We calculate the mean nearest-neighbour distance of AlAs (zinc blende) with r2SCAN in VASP 6.6.1 at several values of the strain along [001] under uniaxial stress until it equals 2.4597 Å within 0.0009 Å. Runs can be made at 0, +1.5, +3 and +4.5 % only.

First, at 0 %, the result is 2.4579 Å. Value too low. Since stretching a crystal usually moves its atoms apart, next: +3 %, giving 2.4678 Å.

Between 0 % and +3 % the target is crossed. At +1.5 %: 2.4626 Å. Between neighbouring settings 0 % and +1.5 % the result passes 2.4597 Å without coming within the tolerance. Best: 0 %, 2.4579 Å. Interpolated estimate: about +0.6 %.